The question here is which strain along [100] under uniaxial stress gives Si2Ge (Cm) a transverse strain of −0.3 %, within 0.1 %. We calculate the transverse strain with Tersoff, using LAMMPS. Our runs are limited to the settings -2, -1, +1 and +2 %.

We begin with a run at −1 %, which gives 0.2 %.

So far the result is too high. We know that a crystal that is stretched in one direction usually shrinks across it. This points to +1 %, which yields −0.2 %.

This meets the target of −0.3 % within the tolerance, and the search finishes after two runs.